The target was an ionisation energy of 8.0 eV, within 0.2 eV, among 10 films with (001) faces. Calculations used PBEsol in SIESTA, one candidate at a time. The crystal structures had been relaxed with r2SCAN before these calculations.

Values of band gap for all candidates were available from earlier calculations and are tabulated below.

| candidate | crystal structure | film | band gap (eV) |
|---|---|---|---|
| HfTiO4(001) | C2/m | 19.4 Å | 3.134 |
| AgReO4(001) | I4_1/a | 5.7 Å | 1.988 |
| Sr2PdO3(001) | Immm | 12.7 Å | 0.211 |
| TaInO4(001) | P2/c | 7.8 Å | 2.521 |
| MgH2(001) | rutile | 18.0 Å | 3.223 |
| MgZnO2(001) | I4_1/amd | 10.6 Å | 1.627 |
| Ta2O5(001) | C2/c | 13.4 Å | 2.798 |
| Cu2S(001) | P4_32_12 | 13.0 Å | 1.046 |
| LuVO4(001) | I4_1/a | 8.2 Å | 2.553 |
| NaSb(001) | P2_1/c | 16.4 Å | 0.703 |

Among films with (001) faces, a larger band gap had mostly gone with a higher ionisation energy in earlier results. The search used this as a guide, within films with (001) faces only. The first candidate was LuVO4(001), with a calculated ionisation energy of 7.3 eV. Below target, so the search moved to a larger band gap: Ta2O5(001) (2.798 eV) gave 8.1 eV. The match was found here, after two runs.